## Strain along [001] under uniaxial stress as a handle on the mean nearest-neighbour distance of GaAlN2 (P4/mmm)

We look for the strain along [001] under uniaxial stress that gives GaAlN2 (P4/mmm) a mean nearest-neighbour distance of 2.0584 Å, within 0.0040 Å, using PET-OMat-S calculations in UPET. For this exercise, the available settings are limited to -3, -2, -1 and 0 %.

At 0 %, the first run gives 2.0874 Å. So far the result is too high, and it is known that stretching a crystal usually moves its atoms apart. The search therefore continues with −2 % and obtains 2.0464 Å.

Drawing a straight line through the last two results gives an estimate of about −1.4 %. We run at −1 %, the nearest available setting, and get 2.0673 Å. The search ends without a match. The settings −2 % and −1 % are next to each other among those available, and 2.0584 Å falls between their results, but neither result is within the tolerance. The nearest is −1 % at 2.0673 Å, and a linear interpolation puts the target at roughly −1.4 %.

For reference, here are the runs just described, listed in the order in which they were done.

| strain (%) | mean nearest-neighbour distance (Å) |
|---|---|
| 0 | 2.0874 |
| −2 | 2.0464 |
| −1 | 2.0673 |